Calculations with r2SCAN in GPAW are used to find the biaxial strain in the (001) plane at which the mean nearest-neighbour distance of ZrCu (CsCl type) is 2.8178 Å, within 0.0004 Å. Calculations can be carried out only at -1.5, -0.75, 0, +0.75 and +1.5 %.

At 0 %, the first calculation yields 2.8190 Å. The current value is too high. It is known that stretching a crystal usually moves its atoms apart. The search therefore moves to -0.75 %, which yields 2.8178 Å. This value meets the target of 2.8178 Å within the tolerance, and no further run is needed.